**Share of Cd replaced by Zn and the density of CdO (P6_3/mmc)**

For CdO (P6_3/mmc), the question is which share of Cd replaced by Zn gives a density of 7.0 g/cm³ within 0.1 g/cm³. Each run is an r2SCAN calculation in the unnamed code. The answer is limited to the computed settings, which are 0, 16.7, 50, 83.3 and 100 %.

The first run, at 50 %, gives 6.4 g/cm³. The value lies below the target, and a probe at 83.3 % follows to find the direction. It returns 6.2 g/cm³.

The last step went the wrong way, so 16.7 %, on the other side, is next. It gives 6.8 g/cm³. Right direction, not far enough: the next run is at 0 %, giving 7.0 g/cm³. With this run the target of 7.0 g/cm³ is reached within the tolerance, after four runs in all.